Calculations with r2SCAN in VASP are used to establish the pressure that gives BaClF (P4/nmm) a band gap of 5.905 eV, to within 0.007 eV. The available settings are restricted to 0, 1.5, 3 and 4.5 GPa.

The first run, at 4.5 GPa, gives 5.815 eV. At the outermost setting used in the first run, the value came out too low, which leaves only the settings on one side. Of these, 1.5 GPa is taken next and gives 5.910 eV. The target of 5.905 eV is thus reached within the tolerance, and the search ends here.